Among 14 crystals of three elements, we look for an effective electron mass of 0.98 mₑ, within 0.07 mₑ. Calculations with PBE in CP2K handle one candidate at a time. The atomic positions and cells come from an earlier relaxation with r2SCAN. Each candidate's band gap is already known from past calculations. The table gathers them in one place.

```
candidate          band gap (eV)
Mg3Zn5Se8 (Pm)             1.693
CaAl2C2 (P-3m1)            0.808
CdCO3 (Pnma)               2.806
Y3Al4N7 (C2/m)             1.174
Al4Sb3As (Amm2)            0.481
Y2Mg3Bi4 (P-43m)           0.897
AlNO4 (P3_121)             5.598
CsCu2Cl3 (Cmcm)            1.775
ZrSiO4 (I4_1/amd)          4.630
Si3Sn9O16 (C222)           1.215
CaCO3 (R-3c)               5.122
WSnO5 (Pmn2_1)             0.773
ZrSiO4 (Pmma)              4.153
ZrHfO4 (Pmmn)              4.224
```

Earlier results for crystals of three elements show a pattern. Those with a larger band gap mostly have a larger effective electron mass. That helps steer the search. Starting with CdCO3, we get 0.62 mₑ. This is below the target. A candidate with a larger band gap should help, and ZrSiO4 (Pmma) has one, at 4.153 eV. Its result is 0.95 mₑ. It lies within the tolerance, so this is the crystal that was sought. The search took two runs.